Which of the crystals that contain aluminium has the wanted effective electron mass

We now ask which of 9 crystals that contain aluminium has an effective electron mass of 0.264 mₑ, within 0.010 mₑ. The effective electron mass is calculated with LAK in VASP 6.6.1, one candidate at a time. Before these calculations, the structures were relaxed with a different method, PBEsol.

The following table gives the band gap for each candidate, as obtained in earlier calculations.

| candidate | structure | band gap (eV) |
|---|---|---|
| AlGa2In3As6 | P1 | 1.161 |
| AlGaInAs3 | P3m1 | 1.009 |
| AlIn4As3N2 | C2 | 0.311 |
| Al3BN4 | Pm | 5.301 |
| AlGaIn2O6 | R3 | 3.121 |
| Al3SbAs2 | Imm2 | 1.641 |
| Al4InAs3P2 | R3m | 1.408 |
| La2ScAlO6 | Fm-3m | 3.825 |
| Y2ScAlN4 | C2/m | 0.915 |

The choice is guided by what earlier results show for crystals that contain aluminium. Within this group, a larger band gap mostly comes with a larger effective electron mass.

We begin with AlGaInAs3, which gives 0.087 mₑ.

We are below the target, and a crystal with a larger band gap comes next: AlGaIn2O6, at 3.121 eV. Its result is 0.270 mₑ.

This is close enough to the target, so we have found the crystal in question.